Runs with PET-OMat-S+D3(BJ) in UPET 0.3.1 were carried out on GaCuO2 (R-3m) to find the pressure that gives a lattice parameter a of 2.9454 Å, within 0.0040 Å. The runs are limited to 0, 2.5, 5, 7.5 and 10 GPa, and no other settings can be calculated.

A first run was made at 0 GPa, giving 2.9854 Å. It is known that pressure usually shortens the lattice parameters. As the current value is too high, 5 GPa is chosen for the next run, and a value of 2.9454 Å is obtained. As the target is reached within the tolerance, the search is stopped. Two runs were made in all.